## The biaxial strain in the (0001) plane that gives ZrHf2SiC2 (P3m1) a chosen volume per atom

Here, PET-OMat-S calculations in UPET locate the biaxial strain in the (0001) plane that gives ZrHf2SiC2 (P3m1) a volume per atom of 14.408 Å³ to within 0.030 Å³. Runs are possible at -3.6, -2.4, -1.2 and 0 % only.

The search begins at -3.6 %, which yields 14.175 Å³. The value so far is too low. Since stretching a crystal usually gives it more volume, the search moves to -1.2 %, which gives 14.621 Å³.

A linear estimate from the last two runs puts the target near -2.3 %. The run at -2.4 %, the closest setting available, gives 14.398 Å³. This meets the target of 14.408 Å³ within the tolerance, so no further run follows.